Which strain along [1-100] under uniaxial stress brings the minimum direct gap of WMoSe2S2 (P-6m2) to 1.14 eV, give or take 0.01 eV? The answer comes from LDA calculations in PySCF 2.15.1. For the crystal structures, a prior relaxation with PBE+D3(BJ) was used. The data set covers -0.75, 0, +0.75 and +1.5 % and no intermediate settings.

The search opens with a run at 0 %, which gives 1.23 eV. The value is above the target. With only one run, the direction is not yet known, so −0.75 % is tried next and gives 1.27 eV. The last two runs, joined by a straight line, point to about +1.69 %. The nearest setting available is +1.5 %, and it gives 1.14 eV. That result is close enough to 1.14 eV, and the search stops after three runs.

For reference, the runs described above appear in the following table in the sequence in which they were performed.

```json
[
  {"strain (%)": 0, "minimum direct gap (eV)": 1.23},
  {"strain (%)": -0.75, "minimum direct gap (eV)": 1.27},
  {"strain (%)": 1.5, "minimum direct gap (eV)": 1.14}
]
```